Among 13 crystals that contain antimony, we look for a transverse speed of sound of 1.6 km/s within 0.1 km/s, running SevenNet-0+D3(BJ) calculations in SevenNet 0.13.0 for one candidate at a time.

The table shows the volume per atom of every candidate, taken from earlier calculations.

| candidate | volume per atom (Å³) |
|---|---|
| In2BiSb (P-4m2) | 36.723 |
| KNa4LiSb2 (R-3m) | 28.578 |
| Al3SbAs2 (P3m1) | 24.738 |
| Ca4SbAsO (I4mm) | 23.538 |
| Ga4SbAsP2 (Pmm2) | 22.401 |
| Ga4GeSb2Te (Cm) | 27.775 |
| AlGaSbAs (P3m1) | 25.662 |
| In5Sb4As (Imm2) | 33.637 |
| LaZnSbO (P4/nmm) | 20.827 |
| AlGa2InSbAs3 (R3m) | 25.420 |
| GaIn4Sb3As2 (Cm) | 30.920 |
| Al2SbAs (Pmm2) | 25.629 |
| In2Sb2Te5Se (R3m) | 29.849 |

The search relies on earlier results for crystals that contain antimony, in which a larger volume per atom mostly comes with a lower transverse speed of sound.

1. Our first calculation, for In2Sb2Te5Se, yields a transverse speed of sound of 1.0 km/s.
2. To bring the value up, we take Ca4SbAsO, a crystal with a smaller volume per atom of 23.538 Å³. The result is 2.5 km/s.
3. The linear estimate through the last two points is a volume per atom of 27.325 Å³. The nearest candidate still open is Ga4GeSb2Te, with 27.775 Å³. The result is 1.5 km/s.

This crystal meets the criterion, and the search closes.